Here we search 12 crystals that contain iridium for a density of 9.557 g/cm³ within 0.200 g/cm³. We run r2SCAN-L calculations in VASP, one candidate after the other.

Here are the candidates together with their known mean atomic mass.

| candidate | structure | mean atomic mass (u) |
|---|---|---|
| Ta3Ir | Pm-3n | 183.77 |
| TiCu4Ir | F-43m | 82.38 |
| Al2Ir | antifluorite | 82.06 |
| In2Ir | P4/mmm | 140.62 |
| NiIrSi2 | Pmc2_1 | 76.77 |
| Al3RhIr2 | P4/mmm | 94.72 |
| Ti3Ir | Pm-3n | 83.96 |
| Al3NiCuIr | P4mm | 65.90 |
| Al3NiIrRu | P4mm | 72.15 |
| IrSn | P6/mmm | 155.47 |
| Co2IrSn3 | Cmmm | 111.04 |
| MnCoIrGe | F-43m | 94.68 |

Earlier results for crystals that contain iridium suggest a trend: a higher mean atomic mass usually comes with a higher density. The choice of candidates follows this trend.

We start with Co2IrSn3. Its density is 10.237 g/cm³. Too high. We therefore choose Al3RhIr2, with a lower mean atomic mass of 94.72 u, and obtain 11.666 g/cm³. Here the rule of thumb fails: Al3RhIr2 takes us further from the target. The mean atomic mass alone does not decide the result, but we continue. To bring the result down, we pick a crystal with a lower mean atomic mass, namely Al3NiCuIr at 65.90 u. The calculation gives 8.563 g/cm³. A straight line through the last two results puts the target at a mean atomic mass of about 75.13 u. Of the candidates left, NiIrSi2 comes nearest, with 76.77 u, and it gives 9.576 g/cm³. This result agrees with 9.557 g/cm³ within the tolerance, and the search ends with this crystal after four runs.